Selecting from crystals that contain zinc by band gap

We search 10 crystals that contain zinc for a band gap of 0.750 eV within 0.100 eV, calculating each candidate separately with HSE03 in the unnamed plane-wave code. The calculations start from structures already relaxed with r2SCAN.

The following table gives the known mean atomic mass for all candidates.

| candidate | mean atomic mass (u) |
|---|---|
| Zn2Pb3Te4Se (C2/m) | 134 |
| Mg4Zn2CdO7 (C2/m) | 32 |
| Mg4Zn3O7 (C2/m) | 29 |
| Mg2ZnCdO4 (P4/mmm) | 36 |
| Zn5Au (P-62m) | 87 |
| MgZn4O5 (Imm2) | 37 |
| SrZn2AsP (P4mm) | 65 |
| ZnCdC2N4 (P-3m1) | 32 |
| Zn2CuPd (P4/mmm) | 75 |
| Mg4ZnCd2O7 (Cm) | 36 |

Earlier results for crystals that contain zinc show that those with a higher mean atomic mass mostly have a smaller band gap. This guides the choice among the candidates.

The search begins with Mg2ZnCdO4, which gives 1.611 eV.

To bring the value down, the next candidate is SrZn2AsP, with a higher mean atomic mass of 65 u. It gives 0.787 eV.

With this result inside the tolerance, the search is complete.